### Finding the pressure that gives SrCaO2 (R-3m) the wanted maximum zone-centre phonon frequency without LO shift

We want to find the pressure at which SrCaO2 (R-3m) has a maximum zone-centre phonon frequency without LO shift of 454.9 cm⁻¹, within 1.0 cm⁻¹. The runs are done with PBE in VASP. Keep in mind that calculations are available only at 0, 2, 4 and 6 GPa, so the answer has to be one of these settings.

A first run at 0 GPa gives 435.0 cm⁻¹. A value that is too low at an extreme setting leaves only one direction open. Accordingly, 4 GPa was examined next, and it gave 455.5 cm⁻¹. That is within the tolerance, which ends the search after two runs. An interpolation between the calculated points puts the exact value of 454.9 cm⁻¹ at roughly 3.88 GPa.